This report tracks a search for the thickness of a film with (11-20) faces that brings the electron affinity of CaClF (P6_3/mmc) to 1.611 eV within 0.050 eV, using PBE in the unnamed plane-wave code. The available settings are limited to 3.9, 5.9, 7.9 and 9.8 Å.

Run 1 at 5.9 Å gives 1.878 eV.

The value is too high, but a single run cannot tell which way to move. At 9.8 Å we get 1.607 eV.

This is within tolerance of the target, so the search ends.